Which of 11 crystals that contain carbon has a formation energy of 0.46 eV/atom, within 0.07 eV/atom? The formation energy is calculated for one candidate at a time with PBEsol in SIESTA 5.4.2.

Values of the volume per atom, known from earlier calculations, are listed for all candidates below.

| candidate | volume per atom (Å³) |
|---|---|
| AlGa7C2O8 (P1) | 13.7 |
| Ge3C (P-3m1) | 17.8 |
| RuW2MoC4 (Pmm2) | 10.1 |
| SiGe3C2 (P6_3/mmc) | 13.0 |
| Si4GeC3 (P-43m) | 12.8 |
| Si3Ge4Sn2C (R3m) | 22.2 |
| ZrHf5C5N (Cm) | 12.2 |
| TaNb7C4N4 (C2) | 11.0 |
| ZrWC2 (R-3m) | 11.3 |
| Ge4C (I-4m2) | 18.4 |
| TaVCN (R3m) | 9.9 |

Previous calculations on crystals that contain carbon show that a higher formation energy is mostly found together with a larger volume per atom. The next candidate is chosen with this in mind.

For the first candidate, Si4GeC3, the formation energy comes out as 0.21 eV/atom. Since the value falls short of the target, the next candidate has a larger volume per atom. This is AlGa7C2O8 (13.7 Å³), which yields -1.52 eV/atom. For AlGa7C2O8, the result departs from the target despite the trend, which indicates that factors other than volume per atom play a part. The search goes on. Being too low, the last result points to a larger volume per atom. Si3Ge4Sn2C, with 22.2 Å³, is calculated next and gives 0.40 eV/atom. This is the crystal that was sought, and the search ends here.